For InAlSb2 (P-4m2), the strain along [001] under uniaxial stress that gives a minimum direct gap of 0.45 eV within 0.01 eV is determined with PBEsol, using VASP. Runs are restricted to 0, +0.8, +1.6 and +2.4 %.

A first run is made at 0 % and gives 0.49 eV. +1.6 % was chosen next and gave 0.42 eV. It was selected because the first run, made at an extreme setting, gave a value that was too high, which leaves only the settings on one side. From a straight line through the two most recent results, the target is expected near +0.91 %. At +0.8 %, the closest available setting, 0.45 eV is obtained. The tolerance is met, and the search is concluded after three runs.